**Which of the crystals with the fcc structure has the wanted linear thermal expansion coefficient at 300 K**

This record follows a search through 13 crystals with the fcc structure for a linear thermal expansion coefficient at 300 K of 21 ×10⁻⁶/K, within 1 ×10⁻⁶/K. Each candidate is calculated in turn with PET-OMAD-S, using UPET 0.3.1. The table below lists the shear modulus of each candidate, taken from earlier calculations.

| candidate | shear modulus (GPa) |
|---|---|
| Fe | 197.7 |
| Ca | 8.3 |
| Re | 146.7 |
| Rh | 177.8 |
| Tc | 98.4 |
| Au | 17.3 |
| Cu | 51.6 |
| Ir | 260.1 |
| Ba | 5.1 |
| Pb | 8.1 |
| Ru | 204.7 |
| Pd | 32.3 |
| Ag | 40.3 |

For crystals with the fcc structure, earlier results suggest that a higher shear modulus usually comes with a smaller linear thermal expansion coefficient at 300 K, and the search follows this. For the first candidate, Pd, the linear thermal expansion coefficient at 300 K comes out as 13 ×10⁻⁶/K. Since the value falls short of the target, Pb was taken next because of its lower shear modulus of 8.1 GPa. The result is 32 ×10⁻⁶/K. A straight line through the two latest results meets the target at a shear modulus of about 22.1 GPa, so the next candidate is Au, at 17.3 GPa. It yields 17 ×10⁻⁶/K. Too low. Moving to a lower shear modulus, the search takes Ca, at 8.3 GPa, which returns 21 ×10⁻⁶/K. So this is the crystal that was looked for, and no further candidates need to be checked.